# Setting biaxial strain in the (001) plane so that BaMn2As2 (I4/mmm) has the wanted mean nearest-neighbour distance

The aim is to find the biaxial strain in the (001) plane at which BaMn2As2 (I4/mmm) has a mean nearest-neighbour distance of 2.628 Å, to within 0.001 Å. The runs use PBEsol in VASP 6.6.1. Only the settings -1, -0.5, 0, +0.5 and +1 % are available, so the search is limited to these values.

The first run, at -0.5 %, gives 2.632 Å. Our value is too high, and stretching a crystal usually moves its atoms apart. The search therefore moves to -1 %, where we get 2.628 Å. That result is close enough to the target of 2.628 Å, and we stop after two runs.